# The biaxial strain in the (111) plane at which ZnS (zinc blende) attains a given minimum direct gap

The question is at which biaxial strain in the (111) plane the minimum direct gap of ZnS (zinc blende) reaches 2.659 eV, within 0.006 eV. Calculations with r2SCAN in Quantum ESPRESSO 7.5 answer it. No settings other than -1, -0.5, 0, +0.5 and +1 % were accessible to the calculations.

The first run, at -1 %, gives 2.684 eV. The first run, at the extreme end of the available settings, gives a value above the target, so only the settings on one side remain. The next is 0 %, which gives 2.659 eV. The result meets the target of 2.659 eV within the tolerance, so the search stops here.